At which biaxial strain in the (11-20) plane does the mean nearest-neighbour distance of Ga3InP4 (R3m) come to 2.394 Å, within 0.002 Å? This is determined by calculations with PBEsol in VASP. Only 0, +0.8, +1.6 and +2.4 % are available as settings for the runs.

At +0.8 %, the first calculation yields 2.382 Å. The result so far is too low, and stretching a crystal usually moves its atoms apart. On that basis the search continues with +2.4 %, which returns 2.405 Å. A straight line through the two latest points meets the target near +1.63 %, so +1.6 % is chosen. Result: 2.394 Å. This agrees with the target within tolerance, which ends the search.